## Screening of crystals that contain copper for a chosen maximum atomic spin moment

This section looks among 10 crystals that contain copper for one whose maximum atomic spin moment lies within 0.05 μB of 0.33 μB. Each candidate was calculated in turn with optB88-vdW in VASP. I took the structures from an earlier relaxation with PBEsol.

Earlier calculations provide the following values of the density of states near the Fermi level for the candidates.

```
candidate  structure  DOS within 0.2 eV of the Fermi level (states/eV per atom)
CoNiCuPt        Pmmm                                                       1.34
CoCuAg2         P2/m                                                       0.90
CoNi6Cu       P4/mmm                                                       1.18
Ce2CuO4       I4/mmm                                                       1.28
AlCo2Cu2        Imm2                                                       0.66
CoNi2Cu         P2/m                                                       1.30
CoCu3          P-6m2                                                       0.61
CoCu         WC type                                                       1.03
Cu2PtRh         P3m1                                                       1.00
LaNi4Cu        P-6m2                                                       0.93
```

In earlier results for crystals that contain copper, those with a higher density of states near the Fermi level mostly had a larger maximum atomic spin moment. I relied on this when choosing the next candidate.

1. I began with LaNi4Cu, which gave 0.16 μB.
2. This is too low, so I turned to a crystal with a higher density of states near the Fermi level: Cu2PtRh, whose density of states near the Fermi level is 1.00 states/eV per atom. It gave 0.32 μB.

That places the crystal within the tolerance, and the search among the candidates ended there.